At which strain along [0001] under uniaxial stress does TiCo6SiGe5 (P-6m2) reach a density of 7.96 g/cm³, to within 0.01 g/cm³? This is settled by PBE calculations run in VASP. Available settings for the runs: -2, -1, 0, +1 and +2 %, and no others.

At 0 %, the first calculation returns 7.93 g/cm³.

Because stretching a crystal usually lowers its density, a value that is too low means stepping toward -2 %. Result: 7.99 g/cm³.

Fitting a straight line to the last pair of runs points to about -1.0 %. At -1 %, the nearest setting on offer, the result is 7.96 g/cm³.

Close enough to 7.96 g/cm³. Done after three runs.